Using ABINIT with PBEsol, we determined which biaxial strain in the (110) plane brings the in-plane stress of Sn (I4/mmm) to 0.671 GPa, allowing a deviation of 0.100 GPa. Runs are available at -2.4, -1.2, +1.2 and +2.4 % and at no other settings.

We began at -1.2 %, which yields -0.970 GPa. Because more stretching needs more tensile stress, a result that is too low points towards +2.4 %. The calculation at that setting gives 1.010 GPa. The results at -1.2 % and +2.4 % enclose the target. A run at the intermediate setting +1.2 % gives 0.716 GPa. This meets the target within the tolerance, and the search is therefore complete. Interpolated between the calculated settings, the exact value 0.671 GPa lies at approximately +1.14 %.